Among 10 crystals that contain gallium, one with a density of 4.154 g/cm³ is sought. The tolerance is 0.090 g/cm³. Candidates are calculated one after another with LDA in SIESTA.

Each candidate appears below with its known mean atomic mass.

```
candidate   structure  mean atomic mass (u)
AlGaIn2N4         R3m                    48
AlGaAsP          Pmm2                    51
GaCuSeS            Cc                    61
ScAl2GaN4          Cm                    28
ScTaGa2As2       F222                    86
AlGa2AsP2        Imm2                    51
Al3Ga2InP6         Pm                    43
AlGa2As3         P3m1                    65
Ga2AsP          P-4m2                    61
GaInTe2         P-6m2                   110
```

The choice of candidates is guided by earlier results. For crystals that contain gallium, those with a higher mean atomic mass mostly have a higher density.

Candidate 1 is AlGaIn2N4, with a density of 6.141 g/cm³. The target is lower than this. A lower mean atomic mass is needed. ScAl2GaN4, with 28 u, yields 4.101 g/cm³. This value is close enough to the target. No further crystal is checked.